The question here is the biaxial strain in the (10-10) plane at which Ta2Zn4O9 (P-3c1) attains a band gap of 3.07 eV, within 0.01 eV, and it is answered by calculations with LDA in GPAW. Runs could be performed at 0, +1, +2 and +3 % and at no other settings.

Starting at +1 %, the value obtained is 2.98 eV. Too low as it stands, the result leaves the direction open, so the next run is placed at +2 %. It gives 3.04 eV. Continuing in the same direction to +3 % gives 3.07 eV, since the last step did not go far enough. Since this is within the tolerance of the target value, the search was complete after three runs.